We look for the biaxial strain in the (001) plane that brings the volume per atom of ZnO (P4/mmm) to 14.981 Å³, with a tolerance of 0.070 Å³, using rVV10 calculations in VASP 6.6.1. Calculations are possible at -2.4, -1.2, 0, +1.2 and +2.4 %, but not at any setting in between.

Starting at 0 %, we obtain 14.397 Å³. The value so far is too low. Since stretching a crystal usually gives it more volume, the next setting should be +2.4 %, which gives 15.124 Å³.

Between 0 % and +2.4 % lies the target, so we run at +1.2 % and get 14.758 Å³. Although 14.981 Å³ falls between the results for +1.2 % and +2.4 %, neither is close enough, and there is no setting between them to try. We therefore report +2.4 %, at 15.124 Å³, as the closest. Interpolating linearly between the two suggests the target would be reached at about +1.9 %.